We seek the strain along [001] under uniaxial stress at which the minimum direct gap of Si2GeO6 (C222) comes to 4.51 eV, within 0.01 eV. Each run is a calculation with PBE in CP2K. The available runs are limited to -0.8, 0, +0.8 and +1.6 %.

Starting at 0 %, we obtain 4.48 eV. With the value below the target, a probe at +0.8 % follows. It returns 4.45 eV. The last two runs define a straight line. It meets the target at roughly −0.80 %, so the next run is at −0.8 %. The value is 4.51 eV. This value is close enough to the target of 4.51 eV. No further run is needed.